Which of 12 films that contain zinc has an electron affinity of 4.595 eV, within 0.060 eV? This is found by calculations with PBE in GPAW 26.7.0, one candidate at a time. For the structures, an earlier relaxation with PBEsol was used. Values of band gap from earlier calculations are available for all candidates. They are shown here.

```
candidate            crystal structure                     film  band gap (eV)
Zn4HgTe2Se3(11-20)                 R3m                    8.3 Å            1.5
MgZnO2(11-20)                     P3m1                    6.5 Å            2.3
LiZnPS4(100)                       I-4                   11.4 Å            2.7
ZnHgS2(11-20)                     P3m1                    5.9 Å            1.9
Zn3Te2Se(10-10)                      –  11 Å, Se at the surface            1.6
Zn2TeSe(11-20)                    P3m1                    4.1 Å            2.7
ZnO(100)                      P4_2/mnm                   11.0 Å            1.0
ZnHgSe2(11-20)                    P3m1                    8.3 Å            1.3
Mg2Zn5Cd3O10(11-20)                  –   8 Å, Mg at the surface            1.2
Na2Zn2S3(010)                   P2_1/c                    3.5 Å            2.6
MgZn2Te3(11-20)                   P3m1                    8.7 Å            2.1
CdZnS2(11-20)                     P3m1                    7.9 Å            2.2
```

It has been found for films that contain zinc that, where the band gap is larger, the electron affinity is mostly smaller. This guides the search.

The first choice is Zn4HgTe2Se3(11-20), with a result of 3.844 eV. The value is too low. The next candidate, ZnO(100), has a smaller band gap (1.0 eV). For it, 4.620 eV is obtained. The target of 4.595 eV is met by this crystal. The search stops here.